Out of 8 crystals of space group P-6m2, the aim was to find one with a density of states near the Fermi level of 1.14 states/eV per atom, allowing 0.02 states/eV per atom. Candidates were calculated one after another with LDA (VWN) in FLEUR. The calculations started from structures that had been relaxed with r2SCAN+D3(BJ).

The table below listed the candidates with their mean atomic mass, which was known before the search began.

\begin{tabular}{lr}
\hline
candidate & mean atomic mass (u) \\
\hline
SiSnN2 & 43.70 \\
NbTlTe2Se2 & 118.40 \\
ScTaP2Cl2 & 59.79 \\
ZnSiN2 & 30.37 \\
YNbTe2Se2 & 99.16 \\
TaBiP2Cl2 & 87.13 \\
ReMoSe2S2 & 84.04 \\
ReWSe2S2 & 98.69 \\
\hline
\end{tabular}

The choice was guided by earlier results for crystals of space group P-6m2: among them, a higher mean atomic mass mostly came with a higher density of states near the Fermi level. The search started with SiSnN2. Its density of states near the Fermi level was 0.53 states/eV per atom. Since the value was below the target, the search moved to a higher mean atomic mass with YNbTe2Se2, at 99.16 u, which gave 0.98 states/eV per atom. The value lay below the target, so the search moved to a higher mean atomic mass. For NbTlTe2Se2, with 118.40 u, the calculation gave 1.13 states/eV per atom. This crystal met the target within the tolerance, and the search ended after three runs.